Target: a formation energy of -1.2189 eV/atom for Na6ZnSe4 (P6_3mc), within 0.0030 eV/atom. Parameter: share of Se replaced by S. Method: r2SCAN in GPAW 26.7.0. Only the settings 0, 25, 50, 87.5 and 100 % can be run.

The first run, at 50 %, gives -1.2331 eV/atom.

Too low. With a single point the direction is undetermined, so 100 % is tried next and gives -1.2615 eV/atom.

The linear estimate is 25 %. The next run is therefore at 25 %, and it gives -1.2183 eV/atom.

This meets the target of -1.2189 eV/atom within the tolerance, and the search stops here.